## Screening crystals of space group P-6m2 for a target maximum zone-centre phonon frequency without LO shift

To find which of 13 crystals of space group P-6m2 reaches a maximum zone-centre phonon frequency without LO shift of 1004.7 cm⁻¹ within 30.0 cm⁻¹, candidates are calculated in turn with PET-OMAD-S+D3(BJ) in UPET.

The table below gives the volume per atom of each candidate, taken from earlier calculations.

```
candidate,volume per atom (Å³)
Sr2IBr3,45.729
AlBAsN,14.733
B2PN,13.136
WMoTe2S2,19.335
MoSeS,17.406
YHSe,15.387
Mg3BiAs2P,28.168
Ca2BrCl3,33.089
AlGa3B4Sb4N4,16.009
WMo3S8,16.336
Cd2BrCl3,29.131
AlB5As6,18.652
AlBPN,13.756
```

In earlier results for crystals of space group P-6m2, candidates with a larger volume per atom have mostly had a lower maximum zone-centre phonon frequency without LO shift. This is used here to narrow the choice. We begin with MoSeS, for which the calculation gives 451.9 cm⁻¹. As the result falls short of the target, we turn to a crystal with a smaller volume per atom, namely AlBPN (13.756 Å³), which yields 1009.3 cm⁻¹. This is the crystal the search was looking for, so no further candidates need to be checked.